At which strain along [0001] under uniaxial stress does the minimum direct gap of AlGaIn2N4 (P3m1) reach 0.230 eV, within 0.020 eV? Calculations with PBEsol in Quantum ESPRESSO 7.5 are used to answer this. Calculations are available at -2.4, -1.2, 0, +1.2 and +2.4 % and at no other settings.

The first run, at 0 %, gives 0.400 eV.

Because one result cannot indicate the direction, and this one lies above the target, a second point at +2.4 % is calculated. It comes out at 0.223 eV. The target of 0.230 eV is thereby met within the tolerance, after two runs in all.